Goal: among 13 crystals that contain vanadium, find one with a volume per atom of 10.69 Å³ (tolerance 0.10 Å³). Each candidate is calculated separately in VASP 6.6.1 at the PBE+U level.

The mean atomic mass, already known, is listed for each candidate:

```
candidate,structure,mean atomic mass (u)
Ca4V3RuO12,I4/mmm,30.31
Ba2VWO6,Fm-3m,60.54
NaLi2VF6,P2_1/c,20.18
Mg2VCoO6,P2_1/m,25.45
LiVGaO4,C2/c,27.37
V2InSbO6,P1,43.45
Ba3Sr2V4O15,P-3m1,42.96
Ba6V5PtO18,P1,52.06
Er3YV4O16,C222,43.77
BaLiV2O6,P4/mmm,34.21
Ca2VRuO6,P2_1/c,32.82
CaVAgF6,P-31c,34.76
Ba3VCr2O9,P6_3/mmc,47.39
```

Earlier results for crystals that contain vanadium show that those with a higher mean atomic mass mostly have a larger volume per atom. This guides the choice.

First candidate: Ca2VRuO6, with a volume per atom of 11.41 Å³.

To bring the value down, LiVGaO4 is chosen (mean atomic mass 27.37 u, lower). Result: 10.63 Å³.

Match found. The search ends with this crystal.